## Finding a crystal with a specified cohesive energy among crystals of two elements

Which of 10 crystals of two elements has a cohesive energy of 3.602 eV/atom, within 0.090 eV/atom? This was determined by calculating the cohesive energy of one candidate at a time in the unnamed code with VASP 6.6.1 with AFQMC. Structural relaxation was done separately with r2SCAN, and the relaxed structures were used as input. Values of mean atomic mass are known in advance for all candidates and are shown below.

| candidate | mean atomic mass (u) |
|---|---|
| CaC2 (C2/m) | 21.4 |
| BaO (NiAs type) | 76.7 |
| AlSb (zinc blende) | 74.4 |
| SiN (Pnnm) | 21.0 |
| AlAs (zinc blende) | 51.0 |
| GaN (zinc blende) | 41.9 |
| InP (zinc blende) | 72.9 |
| BAs (wurtzite) | 42.9 |
| BP (wurtzite) | 20.9 |
| SrO (P6_3/mmc) | 51.8 |

The choice was guided by a trend seen in earlier results for crystals of two elements: a higher mean atomic mass mostly comes with a lower cohesive energy. The search begins with CaC2. Its cohesive energy comes out as 5.781 eV/atom. To bring the result down, InP was tried, having a higher mean atomic mass of 72.9 u. It gives 3.394 eV/atom. To bring the result up, SrO was tried, having a lower mean atomic mass of 51.8 u. It gives 5.104 eV/atom. The search is concluded without a match. Based on the results so far and the selection rule used, the sought crystal should have a mean atomic mass between 51.8 u and 72.9 u, but none of the untried candidates falls in that range. The closest result, 3.394 eV/atom, was obtained for InP.